**CdSe (wurtzite): setting the pressure by varying the biaxial strain in the plane normal to [001]**

The question is at which biaxial strain in the plane normal to [001] the pressure of CdSe (wurtzite) reaches 0.54 GPa, within 0.20 GPa. This is answered by calculations with r2SCAN in the unnamed code. Calculations can be carried out at -4.42, -3.28, -2.15, -0.81, +0.68 and +3.38 % only.

At -2.15 %, a value of 1.22 GPa is obtained.
The value so far is too high. Since stretching a crystal lowers the pressure in it, the next run uses -0.81 %, which gives 0.47 GPa.
With this, the tolerance is satisfied and the search was stopped.